Among 8 crystals of space group I4mm that contain oxygen, we look for a minimum direct gap of 4.26 eV, within 0.10 eV. Calculations with GLLB-SC in GPAW 26.7.0 test the candidates one after another. All structures come from an earlier relaxation with PBEsol.

We already have the mean atomic mass for all candidates:

| candidate | mean atomic mass (u) |
|---|---|
| WSnO5 | 55 |
| TaNbO5 | 51 |
| BaBiBrO2 | 92 |
| TaVO5 | 45 |
| HfWO5 | 63 |
| BaSrTi2O6 | 42 |
| W3MoO12 | 52 |
| BaTi2PbO6 | 54 |

The choice is guided by earlier results. In crystals of space group I4mm that contain oxygen, a higher mean atomic mass mostly comes with a larger minimum direct gap.

1. We start with W3MoO12. The result is 1.82 eV.
2. That is too low. So a crystal with a higher mean atomic mass comes next: BaBiBrO2, whose mean atomic mass is 92 u. It gives 4.42 eV.
3. That is too high. So a crystal with a lower mean atomic mass comes next: HfWO5, whose mean atomic mass is 63 u. It gives 3.48 eV.

Summary of the search: three runs in total, and no crystal found. Judging by the results and the guiding rule, the wanted mean atomic mass lies between 63 u and 92 u. No untried candidate has a value in this interval. Nearest was BaBiBrO2, with 4.42 eV.